The question was which of 14 crystals that contain manganese had a maximum zone-centre phonon frequency without LO shift of 539.0 cm⁻¹, within 20.0 cm⁻¹. The maximum zone-centre phonon frequency without LO shift was calculated for one candidate at a time with MACE-MPA-0 in MACE 0.3.16. Before the search, the volume per atom of every candidate was available from earlier work, and these values were tabulated as follows.

| candidate | structure | volume per atom (Å³) |
|---|---|---|
| Mn2SbAsO6 | R3m | 13.48 |
| MnCoPdPt | Pmmm | 14.13 |
| Ti2VMn2Zn3 | Amm2 | 14.32 |
| MnFeNi5Pd | Immm | 11.96 |
| MnMo2Si | Heusler | 13.40 |
| Mn2NiPdSb2 | R3m | 18.74 |
| MnCoNi3Pt3 | P4mm | 13.28 |
| VMn2Sn | Ama2 | 14.97 |
| Mn5Ir2Mo | Amm2 | 12.74 |
| MnGa2O4 | spinel | 11.33 |
| NaMnF3 | cubic perovskite | 14.93 |
| MnFe7B4 | Cmm2 | 8.95 |
| LaMg2Mn | P4/mmm | 23.48 |
| Mn2CdTe3 | P-6m2 | 26.13 |

For crystals that contain manganese, a larger volume per atom had mostly coincided with a lower maximum zone-centre phonon frequency without LO shift in earlier results, so candidates were selected with this in mind.

For the first candidate, Mn2NiPdSb2, the calculation gave a maximum zone-centre phonon frequency without LO shift of 216.5 cm⁻¹. Since the result was too low, the next candidate was chosen with a smaller volume per atom. This was MnGa2O4 (11.33 Å³), which gave 651.5 cm⁻¹. From the last two results, a straight line suggested a volume per atom of about 13.25 Å³. Among those left, MnCoNi3Pt3 was nearest at 13.28 Å³, and its result was 233.5 cm⁻¹. A straight line through the last two results gave about 11.85 Å³ for the volume per atom at the target. The candidate left closest to this was MnFeNi5Pd, at 11.96 Å³, and it gave 292.7 cm⁻¹. No candidate was found to meet the requirement. From the computed values and the search rule, the volume per atom of the wanted crystal was expected to lie between 11.33 Å³ and 11.96 Å³. None of the candidates not yet calculated fell there. The best result remained 651.5 cm⁻¹, obtained for MnGa2O4, after four runs in total.